For Co3NiSi8 (C2/m), the biaxial strain in the (001) plane that brings the density to 5.02 g/cm³ within 0.01 g/cm³ was sought through calculations with PBEsol in VASP. Runs are restricted to the settings -1, -0.5, 0, +0.5 and +1 %.

At 0 %, the first calculation yielded 5.07 g/cm³. Because stretching a crystal usually lowers its density, a value that is too high indicates on which side the next setting should lie. Accordingly, +0.5 % was tried, with a result of 5.04 g/cm³.

According to a straight line through the two latest results, the target lies at about +0.83 %. At +1 %, the nearest possible setting, 5.02 g/cm³ was obtained. The value agrees with the target of 5.02 g/cm³ within the tolerance, and the search was therefore stopped after three runs.